This section looks for one among 9 crystals of four elements with a band gap of 3.9 eV, within 0.1 eV. Candidates are calculated one at a time with PBEsol+U in Quantum ESPRESSO.

For each candidate, the known mean atomic mass is listed below.

```
candidate   structure  mean atomic mass (u)
Ba2TiSnO6       Fm-3m                    54
Ba2TiMnO6       Fm-3m                    47
Rb2KCrF6        Fm-3m                    38
AlHgSbSe          R3m                   107
GaIn2Cu3O6      P-3m1                    49
Cs2KCrF6        Fm-3m                    47
MgZn2CdO4        Amm2                    41
ZnCd3Te2S2       Cmm2                    90
Ba2HfTiO6       Fm-3m                    60
```

Earlier results for crystals of four elements show that those with a higher mean atomic mass mostly have a smaller band gap. This guides the choice.

1. The search starts with ZnCd3Te2S2. It gives 0.5 eV.
2. This is too low. So the next candidate should have a lower mean atomic mass. It is Rb2KCrF6, with a mean atomic mass of 38 u. It gives 3.9 eV.

This is the crystal that was looked for. The search ends here.